**Target volume per atom of Li2TiWF12 (R-3m): scan over biaxial strain in the (0001) plane**

This search looked for the biaxial strain in the (0001) plane at which Li2TiWF12 (R-3m) had a volume per atom of 15.93 Å³, within 0.06 Å³. All runs used PET-MAD-S 1.6+D3(BJ) in UPET. The available settings were -3, -1.5, 0, +1.5 and +3 %, and no runs were made at other values.

A first run was made at +1.5 %. It gave 15.59 Å³.
Because stretching a crystal usually gives it more volume, a value that was too low pointed towards +3 %. The run at +3 % gave 15.89 Å³.
This met the requirement, and no further runs were made.